A volume per atom of 15.356 Å³, within 0.010 Å³, was sought for ReW3 (Pm-3n) by varying the share of W replaced by Mo. All runs were performed with PBEsol in VASP. Results can be obtained at 0, 33.3, 83.3 and 100 %, and at no other settings.

A first run was made at 0 % and gave 15.597 Å³. Since the first run, at the outermost setting, gave too high a value, only one direction was left open. Accordingly, 83.3 % was examined next, and 15.357 Å³ was obtained. The target of 15.356 Å³ was thus met within the tolerance, and no further runs were made.